The question is at which share of Ga replaced by Al the band gap of GaCuS2 (R-3m) reaches 1.33 eV, within 0.04 eV. We answer it with PBEsol calculations in the unnamed code. Each run must use one of the settings 0, 33.3, 66.7 and 100 %. Other settings are not available.

Run 1 is made at 33.3 %. Result: 0.65 eV.

Too low. To learn the direction, we make a second run at 100 %, which yields 1.32 eV. The result is within the tolerance, which completes the search. In total we made two runs.